This search looks for the biaxial strain in the (100) plane at which the mean nearest-neighbour distance of GaNi5P (P4/mmm) equals 2.3198 Å, with a tolerance of 0.0006 Å. The calculations are done with PET-OMat-S in UPET 0.3.1. Runs can be performed at -1.6, -0.8, 0, +0.8 and +1.6 % and at no other settings.

The search begins at 0 %, which gives 2.3188 Å. The value so far is too low. Since stretching a crystal usually moves its atoms apart, the next setting is +0.8 %. It gives 2.3202 Å. This meets the tolerance. The search is complete.